Finding the biaxial strain in the (0001) plane that gives GaInSbP (P3m1) a wanted minimum optical phonon frequency

Using PBE in CP2K 2026.2, we look for the biaxial strain in the (0001) plane at which the minimum optical phonon frequency of GaInSbP (P3m1) comes to 57 cm⁻¹, with a tolerance of 1 cm⁻¹. For this question, the available settings are -2.4, -1.2, 0 and +1.2 %, and we cannot compute any values in between.

We begin with a run at +1.2 %, which gives 66 cm⁻¹. I start at one end of the range, and the result is too high. This leaves settings on one side only. With −1.2 %, the value becomes 61 cm⁻¹. Drawing a straight line through the last two results, we place the target at about −3.1 %. At −2.4 %, the nearest setting we can use, the result is 57 cm⁻¹. This lies within the tolerance of the target, so the search ends after three runs.

Here are all the runs described above, listed from first to last:

| strain (%) | min. optical phonon at Γ (cm⁻¹) |
|---|---|
| 1.2 | 66 |
| −1.2 | 61 |
| −2.4 | 57 |